Goal: the share of Al replaced by Ga at which AlN (wurtzite) has a band gap of 4.2 eV, within 0.1 eV. Calculations with HSE06@PBE in GPAW 26.7.0. Geometries come from an earlier relaxation with PBEsol. Runs are possible only at 0, 25, 50, 75 and 100 %.

First run at 25 %: 4.7 eV. The value is above target. One run does not show which way to go, so 0 % is tried next, giving 5.5 eV. A straight line through the last two results points to about 41 %. 50 % is the nearest setting and gives 4.2 eV. The target of 4.2 eV is met within tolerance, so the search stops here.